We search 12 films with (100) faces for one with a work function of 4.696 eV, allowing 0.040 eV either way. Each candidate is calculated on its own, with PBEsol in GPAW. The table below lists the mean nearest-neighbour distance for each candidate, taken from earlier calculations.

| candidate | crystal structure | film | mean nearest-neighbour distance (Å) |
|---|---|---|---|
| CoAuSiGe(100) | Pmn2_1 | 5.4 Å | 2.3253 |
| In5Bi3Sb2(100) | – | 12 Å, Sb at the surface | 3.0173 |
| PtIrSi2(100) | Pmn2_1 | 3.5 Å | 2.3701 |
| SrPd2As2(100) | I4/mmm | 8.7 Å | 2.6020 |
| SrCu2O3(100) | Pmmn | 3.9 Å | 1.9424 |
| NiGe(100) | – | 8 Å, Ge at the surface | 2.3493 |
| Ta9Ga4Pb2(100) | – | 10 Å, Pb at the surface | 2.6472 |
| Cu2GeSe3(100) | Imm2 | 7.9 Å | 2.3528 |
| TiPtSi2(100) | Pmn2_1 | 8.0 Å | 2.4990 |
| SrAl4(100) | I4/mmm | 8.8 Å | 2.7941 |
| GaCoAgSb(100) | Pmn2_1 | 9.4 Å | 2.4795 |
| WSiGe(100) | P4/nmm | 11.4 Å | 2.5825 |

We can use a trend seen in earlier results for films with (100) faces. Those with a larger mean nearest-neighbour distance mostly have a smaller work function, which tells us where to look. We start with Cu2GeSe3(100). Its work function comes out as 5.068 eV. To bring the value down, we go to a crystal with a larger mean nearest-neighbour distance: SrPd2As2(100), at 2.6020 Å. This gives 3.956 eV. The linear estimate from the last two results is a mean nearest-neighbour distance of about 2.4362 Å. Among those left, GaCoAgSb(100) is nearest at 2.4795 Å, and its result is 4.457 eV. With a straight line through the last two results, the target should be at a mean nearest-neighbour distance of about 2.4211 Å. Nearest to that among the rest is PtIrSi2(100), at 2.3701 Å, which gives 4.721 eV. We have found our crystal, so the search is finished.